Finding the pressure at which ScAl2InO6 (P-3m1) reaches a given mean nearest-neighbour distance

ScAl2InO6 (P-3m1): which pressure gives a mean nearest-neighbour distance of 1.9048 Å, to within 0.0010 Å? Calculations with PET-MAD-S 1.6 in UPET should answer this. Possible settings for the runs: 0, 3, 6 and 9 GPa only.

Began at 0 GPa and got 1.9236 Å. The result is too high, and pressure usually brings the atoms closer together. Moved to 3 GPa accordingly, which gives 1.9140 Å. The last two runs, joined by a straight line, meet the target at roughly 5.9 GPa. Using 6 GPa, the nearest available, gives 1.9050 Å. Result at 6 GPa is 1.9050 Å, which is within tolerance. Stopping here, three runs in all.